### Identification of a crystal with a specified density among crystals that contain thallium

Calculations with LDA in VASP were run one candidate at a time to find which of 10 crystals that contain thallium gives a density of 8.5 g/cm³ within 0.2 g/cm³.

For all candidates, the mean atomic mass was available beforehand, as listed below.

```
candidate           structure  mean atomic mass (u)
TlCl                CsCl type                119.91
TlCu2S2                I4/mmm                 79.12
LaTl3              Cu3Au type                188.01
TlBr                rock salt                142.14
Ba2V3Tl5O12             P-42m                 74.61
LiTlS2                  P-4m2                 68.86
Tl2S                CdI2 type                146.94
TlNiF3       cubic perovskite                 64.01
YTl                 rock salt                146.64
TlS                 CsCl type                118.22
```

The choice was guided by earlier results for crystals that contain thallium, among which a higher mean atomic mass mostly went with a higher density. The search started with LiTlS2, which gave 5.2 g/cm³. To bring the value up, a higher mean atomic mass was needed. TlBr, at 142.14 u, was calculated and returned 7.1 g/cm³. The value was below the target. LaTl3 followed, with a higher mean atomic mass of 188.01 u, and yielded 11.7 g/cm³. The last two results, joined by a straight line, indicated a mean atomic mass of roughly 156.10 u. The next candidate was Tl2S (146.94 u), giving 8.9 g/cm³. A linear estimate from the last two results placed the target near a mean atomic mass of 141.07 u. The closest remaining candidate, YTl at 146.64 u, returned 8.5 g/cm³. This crystal matched the requirement, and the search ended after five runs.